**The minimum direct gap of ZnSe (zinc blende) as a function of biaxial strain in the (001) plane**

The target is a minimum direct gap of 1.00 eV for ZnSe (zinc blende), within 0.01 eV. We calculate with LDA (VWN) in FLEUR to locate the biaxial strain in the (001) plane that gives it. Before these calculations, we relax the crystal structures with PBEsol. Runs are available at 0, +1.2, +2.4 and +3.6 % and at no other setting.

Our first run uses 0 % and returns 1.10 eV.

With the first run at an end setting already too high, the search continues in the one direction left open. It tries +1.2 % and obtains 1.00 eV.

This falls inside the tolerance, and no further run is needed.